# Screening crystals that contain sulfur for a target maximum zone-centre phonon frequency without LO shift

This search identifies, among 10 crystals that contain sulfur, a crystal whose maximum zone-centre phonon frequency without LO shift equals 331.7 cm⁻¹ within 6.0 cm⁻¹, calculating one candidate at a time (PET-MAD-S 1.6, UPET). From earlier calculations, the candidates have the following mean nearest-neighbour distances:

| candidate | structure | mean nearest-neighbour distance (Å) |
|---|---|---|
| Mg2Sn2Te3S | Pmmm | 2.94 |
| Ta2NbWS8 | P-1 | 2.41 |
| Hg5Te4S | I4/mmm | 2.87 |
| ZrSnSe2S2 | Cm | 2.61 |
| Cd2HgTeS2 | P3m1 | 2.60 |
| In2TeS | Fmmm | 2.83 |
| Li2In2SeS3 | C2 | 2.46 |
| GaCuTeS | R3m | 2.35 |
| Hf2Pt2SeS7 | Cm | 2.45 |
| Zn4HgS5 | R3m | 2.35 |

The choice is guided by earlier results for crystals that contain sulfur: those with a larger mean nearest-neighbour distance mostly have a lower maximum zone-centre phonon frequency without LO shift. First, Ta2NbWS8 is calculated: 444.7 cm⁻¹. The value is too high. In2TeS, with a larger mean nearest-neighbour distance (2.83 Å), gives 309.4 cm⁻¹. The result falls short of the target. Next is Cd2HgTeS2, with a smaller mean nearest-neighbour distance of 2.60 Å, which yields 279.3 cm⁻¹. Against the rule of thumb, the value for Cd2HgTeS2 moved away from the target. The mean nearest-neighbour distance is therefore only a partial guide, and the search proceeds. Since the value lies below the target, we turn to Hf2Pt2SeS7, whose mean nearest-neighbour distance is smaller at 2.45 Å. It gives 336.4 cm⁻¹. This crystal is the one sought, and the search ends.